Target: a density of 5.45 g/cm³ for Ge6Te3Se2S (C2), within 0.01 g/cm³, set by biaxial strain in the (001) plane. Runs use PBE in GPAW. Runs can be performed at -1, -0.5, 0, +0.5 and +1 % and at no other setting.

Starting at 0 % gives 5.49 g/cm³. The current value is too high. It is known that stretching a crystal usually lowers its density, so the search moves to +1 % and obtains 5.42 g/cm³.

The last two runs, joined by a straight line, reach the target at about +0.57 %. The run at +0.5 %, the nearest setting, yields 5.45 g/cm³. This meets the target within the tolerance, and no further runs are needed.